For Sr2ZrTiO6 (Fm-3m), we look for the strain along [001] under uniaxial stress that gives a mean nearest-neighbour distance of 2.145 Å within 0.001 Å, using PBE calculations in GPAW. The setup permits runs at -3, -2, -1 and 0 %. No intermediate or further settings enter the calculation.

The first run, at -3 %, gives 2.136 Å. So far the value is too low. We know that stretching a crystal usually moves its atoms apart. The next run therefore uses -1 % and returns 2.153 Å. From a linear estimate through the last two points, the target lies at about -1.9 %. At the nearest setting, -2 %, we find 2.144 Å. With this result inside the tolerance around the target of 2.145 Å, the search concludes after three runs.